For NaLiBrCl (R3m), I searched for the pressure that gives a lattice parameter c of 19.4500 Å, within 0.0200 Å. The runs used PBE in VASP. The settings available to me are 0, 0.5, 1 and 1.5 GPa, and nothing in between.

I started at 0 GPa. That gives 19.5628 Å.

The current value is too high. The relevant fact here is that pressure usually shortens the lattice parameters. Following it, the next setting is 1 GPa. That run gives 19.3344 Å.

Drawing a straight line through the last two points puts the target near 0.49 GPa. The nearest setting I can use is 0.5 GPa. It gives 19.4414 Å.

This one is within the tolerance. The search is finished.